## Effect of share of B replaced by Al on the band gap of BN (P-6m2)

The aim is to find the share of B replaced by Al at which the band gap of BN (P-6m2) reaches 4.1 eV, within 0.1 eV. This is determined by calculations with rVV10 in the unnamed plane-wave code. Calculations can be carried out only at the following settings: 0, 16.7, 50, 83.3 and 100 %.

Starting at 50 %, the calculation gives 2.9 eV.

The value lies below the target. To establish the direction, a second run is made at 16.7 %, with the result 3.7 eV.

A linear estimate from the last two runs places the target near 0 %. The closest available setting is 0 %, which gives 4.3 eV.

The search ended without a matching setting. The results for 0 % and 16.7 %, adjacent among the available settings, bracket the target of 4.1 eV, yet both lie outside the tolerance. The nearest result, 4.3 eV, belongs to 0 %, and a straight line between the two results reaches the target at approximately 6 %.

In order of execution, the runs were as follows.

| share replaced (%) | band gap (eV) |
|---|---|
| 50 | 2.9 |
| 16.7 | 3.7 |
| 0 | 4.3 |